# Finding the shear strain between [001] and [100] at which TiCu (P4/nmm) reaches a given mean nearest-neighbour distance

TiCu (P4/nmm): which shear strain between [001] and [100] gives a mean nearest-neighbour distance of 2.5585 Å, to within 0.0010 Å? Calculations with r2SCAN in the unnamed code should answer this. The available settings are 0, +0.75, +1.5 and +2.25 %. No runs are possible between or beyond them.

At 0 % the result is 2.5806 Å. An end setting was used first and its value is too high. Only one side is left to search, and +0.75 % comes next, with 2.5732 Å. Drawing a straight line through the last two points puts the target near +2.24 %. The closest setting on offer is +2.25 %. Result: 2.5586 Å. Inside the tolerance, so search finished. Total: three runs.